Which of 8 crystals that contain zinc has a mean nearest-neighbour distance of 2.50 Å, within 0.03 Å? To answer this, I calculated the mean nearest-neighbour distance of one candidate after another with PBEsol in VASP.

The following table lists the mean atomic mass of each candidate, which was known before the search.

\begin{tabular}{lrr}
\hline
candidate & structure & mean atomic mass (u) \\
\hline
Zn4TeSe2S & Amm2 & 72.4 \\
Zn6TeS5 & P3m1 & 56.7 \\
ZnCoS2 & Cm & 47.1 \\
CaZnO2 & P4/mmm & 34.4 \\
MgZnCd4Te6 & Cm & 108.7 \\
ZnSnBi2 & R3m & 150.5 \\
SrZnRuO4 & I4mm & 45.4 \\
ZrHfZn2O6 & R3 & 49.6 \\
\hline
\end{tabular}

I picked the next candidate using a trend seen in earlier results for crystals that contain zinc, where those with a higher mean atomic mass mostly also have a larger mean nearest-neighbour distance.

For the first candidate, Zn6TeS5, the calculation gives 2.34 Å.

Because this is too low, I picked Zn4TeSe2S next, with a higher mean atomic mass (72.4 u). The calculation yields 2.41 Å.

Since the result falls short of the target, the next candidate has a higher mean atomic mass. I took MgZnCd4Te6 (108.7 u) and obtained 2.73 Å.

The closest value I obtained was 2.41 Å, for Zn4TeSe2S. Taken together with the rule used to guide the search, the results so far place the mean atomic mass of the wanted crystal between 72.4 u and 108.7 u. Because none of the remaining untried candidates lies in that window, the search ends here without a match.